For WMoN2 (Pmm2), the biaxial strain in the (010) plane is sought at which the mean nearest-neighbour distance equals 2.1696 Å to within 0.0010 Å. The runs use PBE in VASP 6.6.1. Calculations can be done at -2, -1, 0, +1 and +2 % and at no other setting.

A first calculation at 0 % yields 2.1792 Å. It is known that stretching a crystal usually moves its atoms apart. With the current value too high, the search continues at -2 %, which yields 2.1692 Å.

With this value the target of 2.1696 Å is met, and no further run is needed. Between the runs, an interpolation gives about -1.92 % as the setting for exactly 2.1696 Å.